### WSi2 (I4/mmm): setting the uniaxial stress by way of the strain along [001] under uniaxial stress

We want the strain along [001] under uniaxial stress at which WSi2 (I4/mmm) has a uniaxial stress of −5.499 GPa, give or take 1.000 GPa. To find it we run PBEsol calculations with CP2K 2026.2. Now, runs can be done at -2, -1, +1 and +2 %, but not at any other setting.

Our opening run at −2 % yields −11.322 GPa. What we have so far is too low. Physics helps here: more stretching needs more tensile stress. Following that, the next setting is −1 %, and it gives −5.419 GPa. That result is within the tolerance, and the search ends. Interpolated between the runs, the setting for exactly −5.499 GPa would be about −1.01 %.